One by one, 12 crystals of space group P-4m2 that contain arsenic can be calculated with PET-MAD-S 1.6 in UPET 0.3.1. The question is which of them has a bulk modulus of 53.1 GPa, within 1.0 GPa.

From earlier calculations, the mean nearest-neighbour distance of each candidate is already known:

<table>
<tr><th>candidate</th><th>mean nearest-neighbour distance (Å)</th></tr>
<tr><td>In2AsP</td><td>2.5921</td></tr>
<tr><td>Al4Sb3As</td><td>2.6086</td></tr>
<tr><td>AlGaIn2Sb2As2</td><td>2.6108</td></tr>
<tr><td>CdPbAs2</td><td>2.6623</td></tr>
<tr><td>GaInBiAs</td><td>2.6343</td></tr>
<tr><td>Al4AsP3</td><td>2.3867</td></tr>
<tr><td>In2AsN</td><td>2.3287</td></tr>
<tr><td>Ga2AsN</td><td>2.1376</td></tr>
<tr><td>GaAlAs2</td><td>2.4566</td></tr>
<tr><td>Ga2AsP</td><td>2.3955</td></tr>
<tr><td>Al4As3P</td><td>2.4316</td></tr>
<tr><td>Al2AsP</td><td>2.4038</td></tr>
</table>

Earlier results for crystals of space group P-4m2 that contain arsenic show that those with a larger mean nearest-neighbour distance mostly have a lower bulk modulus. This guides the choice of the next candidate.

For GaAlAs2, the first candidate, the result is 66.6 GPa. Since the result is too high, the search turns to In2AsP, whose mean nearest-neighbour distance is larger at 2.5921 Å. Its result is 60.2 GPa. The result is too high. Aiming lower, we pick a candidate with a larger mean nearest-neighbour distance, namely CdPbAs2 with 2.6623 Å, and obtain 50.1 GPa. The last two results, taken along a straight line, suggest a mean nearest-neighbour distance of about 2.6414 Å. Among the remaining candidates, GaInBiAs with 2.6343 Å lies closest. Its result is 46.7 GPa. Contrary to the rule of thumb, GaInBiAs lands further from the target, a sign that mean nearest-neighbour distance alone does not decide the outcome. We go on. Since the result is too low, the search turns to Al4Sb3As, whose mean nearest-neighbour distance is smaller at 2.6086 Å. Its result is 54.3 GPa. The value is above the target, so the next choice is AlGaIn2Sb2As2, with a larger mean nearest-neighbour distance of 2.6108 Å, and it gives 52.7 GPa. After six runs, AlGaIn2Sb2As2 delivers 52.7 GPa, which meets the target of 53.1 GPa.